## Search among crystals that contain tin for a target volume per atom

Target: a volume per atom of 10.13 Å³, within 0.70 Å³. Candidates: 12 crystals that contain tin. Each is calculated with PBE in VASP 6.6.1, one at a time.

We already have the mean atomic mass for every candidate, as follows.

\begin{tabular}{lrr}
\hline
candidate & structure & mean atomic mass (u) \\
\hline
Hf6SiSnO16 & C2/m & 61.40 \\
GeSnSb4Se8 & P1 & 93.58 \\
Ge3SnO8 & Cmmm & 38.72 \\
V4Co4Si3Sn & P-43m & 53.54 \\
SnPb3Te2Se2 & I4/mmm & 144.18 \\
GeSn & Pmma & 95.67 \\
Hf3SnO8 & P-4m2 & 65.18 \\
Si2Ge4SnPb & I-4 & 84.07 \\
MgSi2Ge2Sn3N8 & P1 & 43.37 \\
NiCuSnBi & Pmm2 & 112.48 \\
ScFe6Sn6 & P6/mmm & 84.02 \\
VMnAlSn2 & Cmce & 74.06 \\
\hline
\end{tabular}

The choice is guided by earlier results for crystals that contain tin. In these, the volume per atom is mostly larger where the mean atomic mass is higher.

First candidate: Hf6SiSnO16. Result: 12.09 Å³. Too high. Next is V4Co4Si3Sn, whose mean atomic mass is lower at 53.54 u. The result is 14.00 Å³. This goes against the rule of thumb: V4Co4Si3Sn moved the value away from the target. So the mean atomic mass alone does not decide it. We continue. To bring the value down, a crystal with a lower mean atomic mass is chosen. This is Ge3SnO8 (38.72 u), which gives 10.45 Å³. This crystal matches the target. No further candidates are needed.